**Looking through sheets that contain selenium for a given energy above the bulk**

This section describes a search among 9 sheets that contain selenium for an energy above the bulk of 0.211 J/m², allowing 0.009 J/m². Candidates are calculated one at a time with LDA in Quantum ESPRESSO.

The following table gives the layer spacing for each candidate. All values come from earlier calculations.

| candidate | form | layer spacing (Å) |
|---|---|---|
| PtSeS | 2 layers | 4.71 |
| WSe2 | 2 layers | 6.40 |
| MoSeS | 3 layers | 6.20 |
| TiNbSe | 2 layers | 9.44 |
| InSe | 3 layers | 8.14 |
| ZrSeS | 3 layers | 5.81 |
| Al2TeSe | 3 layers | 8.22 |
| NbSe2 | 4 layers | 6.05 |
| MoSe2 | 4 layers | 6.37 |

Earlier results for sheets that contain selenium show that those with a larger layer spacing mostly have a lower energy above the bulk. We use this to guide the choice among the candidates.

1. Our first calculation is for PtSeS, and the result is 0.442 J/m².
2. The result lies above the target, and we therefore turn to a crystal with a larger layer spacing: InSe, whose layer spacing is 8.14 Å. It gives 0.178 J/m².
3. Too low. Following the rule of thumb, we move to a smaller layer spacing and calculate WSe2 (6.40 Å), which gives 0.217 J/m².

The search ends with WSe2, whose value of 0.217 J/m² meets the target after three runs.